Selecting from crystals of four elements a crystal with a chosen effective electron mass

Which of 10 crystals of four elements reaches an effective electron mass of 0.214 mₑ, within 0.010 mₑ, is settled by calculation. With PBE in GPAW, the candidates are treated one at a time.

The following table gives, for each candidate, the band gap obtained in earlier calculations.

| candidate | structure | band gap (eV) |
|---|---|---|
| ZnCdHg4Te6 | C2 | 0.68 |
| SrMg2SnH8 | P-3m1 | 1.13 |
| Na2MnZnSb2 | P-4m2 | 0.37 |
| Rb2BaSrBr6 | P2_1/c | 4.40 |
| Na3Ta2NbO9 | P-3m1 | 2.02 |
| Sr2TaInN4 | C2/m | 0.53 |
| BaSrHf2O6 | Fm-3m | 3.63 |
| Zn2HgPbTe4 | Cm | 0.95 |
| Mg3Si2SnN6 | P31m | 0.42 |
| ZrSi4GeN8 | I-4 | 2.25 |

Among crystals of four elements, a larger band gap has mostly gone together with a larger effective electron mass in earlier results, and the search makes use of this.

The search starts with Na3Ta2NbO9. Its effective electron mass is 0.417 mₑ. Too high. Following the rule of thumb, we choose Na2MnZnSb2, whose band gap of 0.37 eV is smaller, and find 0.216 mₑ. The result meets the target of 0.214 mₑ within the tolerance, and this crystal is the one sought.